**Screening films that contain aluminium by electron affinity**

The question was which of 13 films that contain aluminium has an electron affinity of 4.15 eV, within 0.07 eV. The electron affinity had to be calculated with PBEsol in the unnamed code for one candidate at a time.

The table below lists the band gap of each candidate, as known from earlier calculations.

```
candidate               crystal structure                     film  band gap (eV)
Al2GaInSbAs3(010)                      Cm                    6.2 Å          0.192
Al4GaAsP4(11-20)                      R3m                    3.9 Å          2.028
AlBN2(11-20)                            –   8 Å, Al at the surface          2.411
Sc4AlN5(100)                         I4/m                   13.9 Å          0.412
AlIn2SbP2(100)                       Imm2                    6.3 Å          0.161
AlAs(110)                               –  14 Å, As at the surface          0.760
Al2SbP(11-20)                         R3m                   18.5 Å          0.298
AlN(10-10)                       wurtzite                   10.8 Å          2.690
Al2In2S5O(100)                         C2                   18.1 Å          0.890
Al2TeC(11-20)                         R3m                   12.7 Å          0.390
Al2Ga2In2Sb3As3(10-10)                  –   7 Å, Sb at the surface          0.151
Al3SbAsP(010)                          Cm                    8.2 Å          0.988
AlGa2In3P6(100)                        C2                   18.0 Å          1.173
```

The search was guided by a trend seen in earlier results for films that contain aluminium, namely that a larger band gap mostly comes with a smaller electron affinity. The first calculation, for Al4GaAsP4(11-20), gave 3.85 eV. This value is too low. A smaller band gap was called for, so I chose Al3SbAsP(010), at 0.988 eV, which gave 4.35 eV. Joining the last two results by a straight line suggests a band gap of about 1.404 eV. I took AlGa2In3P6(100) (1.173 eV), the nearest of those left, and obtained 4.17 eV. This crystal is therefore the one sought, found after three runs.